The aim here is to find the share of Cl replaced by I at which the maximum atomic spin moment of CrCl3 (single layer) equals 2.992 μB to within 0.006 μB. The calculations use PBE as implemented in VASP 6.6.1. Calculations are available only at 0, 16.7, 66.7, 83.3 and 100 %.

The initial run is made at 16.7 % and gives 2.898 μB. A value below the target after one run leaves the direction open, so the next run is placed at 66.7 %. The result is 2.976 μB. From a linear estimate through the last two points, the target lies at about 77 %. The next run therefore uses 83.3 % and gives 2.992 μB. With this result inside the tolerance, the search is complete.